Adjusting biaxial strain in the (001) plane to reach a set density for Hf2TiNbN4 (Pmn2_1)

PBE calculations in VASP 6.6.1 are used to find at which biaxial strain in the (001) plane the density of Hf2TiNbN4 (Pmn2_1) equals 10.781 g/cm³, within 0.030 g/cm³. The accessible settings are limited to -2, -1, 0, +1 and +2 %, and no intermediate values can be run.

Starting at -1 %, the result is 10.637 g/cm³. So far the result is too low, and stretching a crystal usually lowers its density. This points to -2 % as the next setting, which yields 10.791 g/cm³.

The search is complete, since this value is within the tolerance. For exactly 10.781 g/cm³, interpolation between runs gives about -1.94 %.